At which share of S replaced by P does the lattice parameter a of YS (rock salt) come to 5.49 Å within 0.01 Å? This was determined from a series of PET-OMAD-S calculations performed with UPET 0.3.1. Runs are available at 0, 25, 50, 75 and 100 % and at no other settings.

The initial setting of 75 % results in 5.57 Å. Since the first value is above the target and its dependence on the setting is not yet known, a second run at 50 % was made. The result is 5.53 Å. The last two values, joined by a straight line, point to about 25 %. Since 25 % is the closest available setting, it was used next and gives 5.49 Å. As this falls within the tolerance, the search stops, having taken three runs in total.